**Mn2AlCo (F-43m): adjusting biaxial strain in the (110) plane to reach a wanted net spin moment per atom**

For Mn2AlCo (F-43m), we look for the biaxial strain in the (110) plane that brings the net spin moment per atom to 1.88 μB, allowing a tolerance of 0.01 μB. Each run is a calculation with PBEsol in SIESTA. The structures used here were not relaxed with the same method. They had been relaxed earlier with r2SCAN. We should keep in mind that runs can only be made at the following settings: -1.5, 0, +1.5 and +3 %.

Starting at −1.5 %, we find 1.73 μB.

The first run used a setting at one end of the available range, and its value came out too low. Only settings on one side remain, so the next run uses +1.5 %. It gives 1.88 μB. This is within the tolerance, and the search is complete after two runs.